# Selecting among crystals that contain titanium by density

One candidate at a time, PET-OMat-S calculations in UPET 0.3.1 give the density of 9 crystals that contain titanium, until one reaches 6.18 g/cm³ within 0.10 g/cm³. The mean atomic mass of each candidate is already known and is listed below.

```
candidate    structure  mean atomic mass (u)
TiMn5Sn2          Amm2                 70.00
Ti2MnPbO6           R3                 45.39
ZrHf6TiN8        Fm-3m                 82.63
ZrTiSn2S8         C2/m                 52.75
ZrTi2N3           Immm                 38.16
Ti2Ta3Sn2C3       P3m1                 91.20
TiVWC           P6_3mc                 73.67
TiMo            P4/nmm                 71.91
ZrTiCu          P4/nmm                 67.55
```

Among crystals that contain titanium, a higher mean atomic mass mostly goes with a higher density, according to earlier results. This guides the choice of candidates.

The first run, for ZrTi2N3, yields a density of 6.01 g/cm³.

The result is too low, so the next candidate has a higher mean atomic mass: Ti2MnPbO6, with 45.39 u. It gives 6.23 g/cm³.

This crystal is the one that was looked for, and the search ends after two runs.